## Search over biaxial strain in the (100) plane for the density of SiO2 (rutile)

At which biaxial strain in the (100) plane does SiO2 (rutile) reach a density of 4.36 g/cm³, within 0.01 g/cm³? Runs with BKS in LAMMPS answer this. We can compute at -2, -1, 0, +1 and +2 %, and at no setting in between.

Starting at −2 %: 4.47 g/cm³. Current result: too high. Because stretching a crystal usually lowers its density, −1 % is the setting to try next. The run gives 4.41 g/cm³. Straight-line estimate: −0.2 %. Next run at 0 %, the nearest available, returns 4.36 g/cm³. Close enough to the target of 4.36 g/cm³. Search finished.